**Biaxial strain in the (010) plane as a control on the density of Ni2Pd (C2/c)**

At which biaxial strain in the (010) plane does the density of Ni2Pd (C2/c) reach 10.07 g/cm³, within 0.02 g/cm³? I answer this question with calculations using EAM in LAMMPS. Calculations are available only at the following settings: -1.6, -0.8, 0, +0.8 and +1.6 %.

The first run, at 0 %, gives 9.98 g/cm³. The value so far is too low. Since stretching a crystal usually lowers its density, I move to -0.8 %, which gives 10.07 g/cm³. This lies within the tolerance of the target, so I end the search here, after two runs.